## Search among crystals that contain nitrogen for a given band gap

Target for this search: a band gap of 3.309 eV, within 0.100 eV, among 10 crystals that contain nitrogen. The candidates are calculated one by one with r2SCAN in VASP 6.6.1.

As a guide, the mean atomic mass of each candidate is tabulated below.

```
candidate   structure  mean atomic mass (u)
W5Mo2N7         P-6m2                 86.37
Sc3Ga2InN6         Cm                 39.43
HfNb2CN2         Immm                 67.39
HfTa2W4N7        C2/m                 98.13
Zr4Ta2CN5        P3m1                 67.40
YSc2In2N5        Amm2                 47.85
HfTaWN3          P3m1                 97.55
Si3Ge3N8           C2                 29.59
Ca3BiN          Pm-3m                 68.64
GaAl3N4            Pm                 25.84
```

For crystals that contain nitrogen, previous results indicate that the band gap is mostly smaller when the mean atomic mass is higher. This is used to order the candidates. For Sc3Ga2InN6, the first candidate, the calculation gave 1.712 eV. The value lies below the target. The next calculation was for GaAl3N4, which has a lower mean atomic mass (25.84 u), and the result was 4.151 eV. Drawing a straight line through the previous two results pointed to a mean atomic mass of about 30.53 u. Among those left, Si3Ge3N8 (29.59 u) was closest. Its result was 3.513 eV. The search ends here without a match. On the results so far and the rule that guided the search, the wanted crystal should have a mean atomic mass between 29.59 u and 39.43 u, yet none of the untried candidates falls in that range. The closest result was that of Si3Ge3N8, at 3.513 eV.